Target: a minimum direct gap of 1.711 eV for ZnGeN2 (Pna2_1), within 0.030 eV. Setting varied: thickness of a film with (100) faces. Method: PBE in CP2K 2026.2. The structures used here come from an earlier relaxation with PBEsol. Values are available at 5.4, 8.2, 10.9 and 13.6 Å. Other settings have no entries.

First run: at 13.6 Å, 1.129 eV. At the end setting of the first run, the value was too low. So the search can only move one way. 8.2 Å comes next, with a result of 1.258 eV. This is closer, but not close enough. We go further, to 5.4 Å. The result is 1.691 eV. This matches the target of 1.711 eV within the tolerance. The search stops after three runs.